I wanted to find, among 11 crystals of space group C2/m, one with a formation energy of -1.9459 eV/atom give or take 0.0800 eV/atom. Each candidate was calculated in turn with PBEsol in Quantum ESPRESSO. For each candidate, the volume per atom is known from earlier calculations and is shown below.

```
candidate    volume per atom (Å³)
MgZnO2                      9.537
Cr2CuAgO4                  11.212
MnCuO2                     11.281
Ti2Ta4NbVB8                11.433
Y6ScAlN8                   13.196
In2Cu                      19.829
WMoSi2Ge2                  14.092
AlGaCu2O4                  10.413
Mg4Ni3                     15.808
ZrHfTi4N6                  10.139
TaW6                       15.888
```

For crystals of space group C2/m, earlier results show that those with a larger volume per atom mostly have a higher formation energy, so I used that to guide the choice. For MnCuO2, my first candidate, the formation energy is -1.2112 eV/atom. Since the value is too high, the next choice is MgZnO2, whose volume per atom is smaller at 9.537 Å³. The result is -2.0770 eV/atom. A straight line through the last two results puts the target at a volume per atom of about 9.801 Å³. Of the candidates left, ZrHfTi4N6 comes nearest with 10.139 Å³, and it gives -1.9185 eV/atom. So this is the crystal I was looking for.